### The pressure that brings Ge2PbC (P3m1) to the wanted Fermi velocity

For Ge2PbC (P3m1), I look for the pressure at which the Fermi velocity comes to 7.317 ×10⁵ m/s, within 0.010 ×10⁵ m/s, using LDA in GPAW. I can run the calculations at 0, 0.5, 1, 1.5 and 2 GPa and at no other settings.

The first run, at 0 GPa, gives 7.097 ×10⁵ m/s.

A value below the target came from the very first run, which used an extreme setting. Only the settings on the opposite side are left, and 0.5 GPa is tried next, giving 7.169 ×10⁵ m/s.

A straight line through the last two runs reaches the target at about 1.53 GPa. The nearest setting available is 1.5 GPa, and it gives 7.311 ×10⁵ m/s.

That is within the tolerance, and the search stops here.